The goal is a density of 4.75 g/cm³ for CdZnS2 (P3m1), with a tolerance of 0.01 g/cm³, and the setting we vary is the biaxial strain in the (0001) plane. Each run is an LDA calculation in GPAW 26.7.0. Runs exist for -0.5, 0, +0.5 and +1 %. Those are the only settings we can pick from.

We start at 0 % and get 4.78 g/cm³.

The value so far is too high. We know that stretching a crystal usually lowers its density, so the next setting should lie on the side that corrects this. That points to +1 %, which gives 4.72 g/cm³.

Using a straight line through the two latest runs, we'd expect the target at about +0.50 %. We run the nearest setting, +0.5 %, and get 4.75 g/cm³.

This is close enough to the target of 4.75 g/cm³, and we can stop.